Among 9 films with (11-20) faces that contain fluorine, one with a surface energy of 0.23 J/m², within 0.02 J/m², is sought. Calculations with r2SCAN in VASP are run one candidate at a time. We start from known values of the mean nearest-neighbour distance. Earlier calculations give them for all candidates, as listed below.

| candidate | crystal structure | film | mean nearest-neighbour distance (Å) |
|---|---|---|---|
| NaBiF4(11-20) | R-3m | 8.0 Å | 2.24 |
| LaSeF(11-20) | P6_3/mmc | 4.2 Å | 2.54 |
| BaAgF6(11-20) | R-3m | 3.8 Å | 2.08 |
| PbClF(11-20) | P6_3/mmc | 6.4 Å | 2.52 |
| RbAsF6(11-20) | R-3 | 3.8 Å | 1.88 |
| CsSbF6(11-20) | R-3 | 3.8 Å | 2.04 |
| Ag2F(11-20) | CdI2 type | 4.4 Å | 2.41 |
| LuF3(11-20) | P-3m1 | 5.8 Å | 2.15 |
| CsAsF6(11-20) | R-3 | 7.4 Å | 1.91 |

Earlier results for films with (11-20) faces that contain fluorine show a trend. Those with a larger mean nearest-neighbour distance mostly have a higher surface energy. We use this to guide the choice. First, CsSbF6(11-20) is calculated. The result is 0.12 J/m². The result is below the target. The next choice is LuF3(11-20), with a larger mean nearest-neighbour distance of 2.15 Å. It gives 0.65 J/m². Joining the last two results by a straight line points to a mean nearest-neighbour distance near 2.06 Å. BaAgF6(11-20) is nearest among those left, with 2.08 Å, and gives 0.24 J/m². The result is close enough to the target of 0.23 J/m². This crystal is the answer, found after three runs.